### Screening crystals that contain molybdenum by Debye temperature

Search over 12 crystals that contain molybdenum for a Debye temperature of 397.5 K, within 10.0 K. One MACE-MPA-0 calculation per candidate, run in MACE 0.3.16.

The table lists the mean nearest-neighbour distance of each candidate, taken from earlier calculations.

| candidate | structure | mean nearest-neighbour distance (Å) |
|---|---|---|
| Al2Mo | P6/mmm | 2.5902 |
| NbPt2Mo | Pmm2 | 2.7496 |
| Hf3Al2MoN2 | P3m1 | 2.3609 |
| V6Mo | R-3 | 2.5633 |
| Cd2MoSiO7 | Cm | 1.8187 |
| RuMo3 | Fm-3m | 2.7021 |
| V3Al2MoN2 | P3m1 | 2.1853 |
| NaLiZrMoO6 | R3 | 2.0072 |
| MoSnSe4 | Imma | 2.6082 |
| Ti3Al2Mo3C4 | P3m1 | 2.2111 |
| Mo3Sb2 | R-3m | 2.7286 |
| TaMoN2 | Imm2 | 2.2018 |

Earlier results for crystals that contain molybdenum show that those with a larger mean nearest-neighbour distance mostly have a lower Debye temperature. This guides the choice of the next candidate.

1. First candidate: Ti3Al2Mo3C4, Debye temperature 641.7 K.
2. To bring the value down, Mo3Sb2 is chosen for its larger mean nearest-neighbour distance (2.7286 Å). Result: 229.0 K.
3. Drawing a straight line through the last two results gives about 2.5173 Å for the mean nearest-neighbour distance. Of those left, V6Mo (2.5633 Å) is nearest: 327.8 K.
4. Linear estimate: target near mean nearest-neighbour distance 2.4467 Å. Hf3Al2MoN2, at 2.3609 Å, is closest among those left and gives 380.8 K.

The search ended without a match. Based on the results so far and the search rule, the wanted crystal should have a mean nearest-neighbour distance between 2.2111 Å and 2.3609 Å, but none of the untried candidates falls in that range. The closest result was that of Hf3Al2MoN2, at 380.8 K.